Indium-doped crystals: search for a crystal with the required maximum gap near the Fermi level

Among 12 indium-doped crystals, a crystal with a maximum gap near the Fermi level of 0.786 eV (tolerance 0.100 eV) was sought. Each candidate was calculated in turn with r2SCAN in VASP 6.6.1. The table below records the change in volume per atom of each candidate, as obtained in earlier calculations.

| candidate | crystal structure | defect | change in volume (%) |
|---|---|---|---|
| ZrGeO4 | I4_1/a | In-doped, cell of 24 atoms | 3.950 |
| HfSnS4 | Imma | In-doped, cell of 24 atoms | 0.467 |
| MgWO4 | P2/c | In-doped, cell of 24 atoms | 3.078 |
| Na2CdSiO4 | C222_1 | In-doped, cell of 32 atoms | 2.914 |
| ZnHgS2 | P3m1 | In-doped, cell of 36 atoms | 2.515 |
| GeSnTeS | R3m | In-doped, cell of 28 atoms | 0.149 |
| MgGeN2 | Pna2_1 | In-doped, cell of 32 atoms | 2.778 |
| NaLiGeTeO6 | R3 | In-doped, cell of 40 atoms | 3.132 |
| CdP2 | Pna2_1 | In-doped, cell of 24 atoms | 0.779 |
| Si3Ge2SnN8 | Pm | In-doped, cell of 28 atoms | 3.213 |
| SnSeS | I4_1md | In-doped, cell of 24 atoms | -0.207 |
| Hf3Si3N8 | C2 | In-doped, cell of 28 atoms | 4.529 |

Among indium-doped crystals, earlier data showed change in volume per atom and maximum gap near the Fermi level mostly rising together: a larger change in volume per atom usually meant a larger maximum gap near the Fermi level. Candidates were picked accordingly.

The initial candidate, In-doped CdP2, yielded a maximum gap near the Fermi level of 1.526 eV. With the result too high, the search moved to a smaller change in volume per atom: In-doped SnSeS (-0.207 %), which gave 0.823 eV. The calculation for In-doped SnSeS gave 0.823 eV, which met the target of 0.786 eV. In total, two runs were needed.